This memo covers a search through 11 crystals of space group P31m that contain nitrogen for a Young's modulus of 295 GPa, with a tolerance of 6 GPa. I run PBEsol calculations in the unnamed code on one candidate at a time.

From earlier calculations I already have the formation energy of every candidate. They are listed here.

```
candidate      formation energy (eV/atom)
Al6PN5                            −1.2080
Ga6AsN5                           −0.3993
ScIn5N6                           −0.2814
Al2GaIn3N6                        −0.4871
Ga6P5N                            −0.3702
Zr2TiZn3N6                        −0.9795
B6PN5                             −0.8682
Al5GaN6                           −1.3229
Sc3Al3In5BN12                     −0.7548
AlGa2In3N6                        −0.3522
In5BN6                            −0.0598
```

Earlier results for crystals of space group P31m that contain nitrogen show that those with a higher formation energy mostly have a lower Young's modulus. This relation guides the choice among the candidates.

Starting with AlGa2In3N6, I obtain a Young's modulus of 188 GPa. Below the target, so next comes Sc3Al3In5BN12, whose formation energy is lower at −0.7548 eV/atom. It gives 166 GPa. The result for Sc3Al3In5BN12 moved away from the target, against the rule of thumb, so formation energy is not the only factor. I continue the search. Since the result is below the target, I picked a crystal with a lower formation energy: Al6PN5, at −1.2080 eV/atom. It gives 242 GPa. Since the result is below the target, I picked a crystal with a lower formation energy: Al5GaN6, at −1.3229 eV/atom. It gives 293 GPa. This is the crystal I was looking for, so the search ends here.